Finding the biaxial strain in the (111) plane that gives ZnO (zinc blende) the volume per atom we want

Our goal here is a volume per atom of 11.770 Å³ for ZnO (zinc blende), within 0.010 Å³. We vary the biaxial strain in the (111) plane and calculate each setting with Tersoff in LAMMPS. We can only run calculations at -1.5, -1, -0.5 and 0 %, so those are the settings we have to work with.

Our first try is at 0 %, and it comes out at 11.792 Å³.

Right now we are too high. Here the physics helps: stretching a crystal usually gives it more volume. That points us to -1 %, which gives 11.671 Å³.

With the target trapped between -1 % and 0 %, we run -0.5 % next, which gives 11.732 Å³.

Between -0.5 % and 0 % there is no other setting, and the target of 11.770 Å³ lies between their results. Neither is within the tolerance, so we report the closer one, 0 %, with 11.792 Å³. Linear interpolation puts the target at about -0.18 %.